Determination of the biaxial strain in the (001) plane at which Ti2SiGeO8 (Immm) attains a prescribed volume per atom

The aim is to find the biaxial strain in the (001) plane that brings the volume per atom of Ti2SiGeO8 (Immm) to 9.73 Å³, within 0.01 Å³. This is done by a sequence of calculations with r2SCAN in the unnamed code. The settings open to calculation are restricted to 0, +0.5, +1 and +1.5 %.

The first run, at 0 %, gives 9.48 Å³. The value obtained so far is too low. Since stretching a crystal usually gives it more volume, the next run is made at +1 %, which gives 9.65 Å³.

A straight line drawn through the last two points meets the target at about +1.47 %. The next run is carried out at the nearest available setting, +1.5 %, with the result 9.73 Å³. The tolerance is thereby met, and no further runs are needed.